### Matching a wanted change in volume per atom within point defects in crystals that contain indium

The goal is a crystal with a change in volume per atom of −1.4 %. A deviation of up to 0.2 % is accepted. There are 10 point defects in crystals that contain indium to choose from. We calculate them one by one with vdW-DF3-opt1 in Quantum ESPRESSO.

Earlier calculations provide the distance to the site's neighbours for each candidate, as listed in the table.

```
candidate  crystal structure                      defect  mean distance to neighbours (Å)
GaInO3              P6_3/mmc                      25% Pb                           2.3104
In2Ag                 I4/mcm                      25% Cd                           2.9992
InN                 wurtzite  Ru-doped, cell of 48 atoms                           1.9551
Zn2In2S5                 R3m  Cd-doped, cell of 36 atoms                           2.5035
InSb             zinc blende   N-doped, cell of 32 atoms                           2.2422
InAs             zinc blende  Zr-doped, cell of 54 atoms                           2.6046
InP                rock salt                    6.25% Fe                           2.2803
InGaZnO4                 R3m  Ir-doped, cell of 49 atoms                           2.0722
CuInS2                 I-42d                      25% Pt                           2.3617
InSe                P6_3/mmc  Na-doped, cell of 32 atoms                           3.0573
```

In earlier results for point defects in crystals that contain indium, the distance to the site's neighbours and the change in volume per atom mostly rise together. A larger distance to the site's neighbours thus points to a larger change in volume per atom. This guides the choice.

For Zr-doped InAs, the first candidate, the change in volume per atom is 0.4 %.

Too high. The next candidate should have a smaller distance to the site's neighbours. InP with 6.25% Fe, at 2.2803 Å, gives −1.4 %.

This meets the target of −1.4 %, so the search ends here.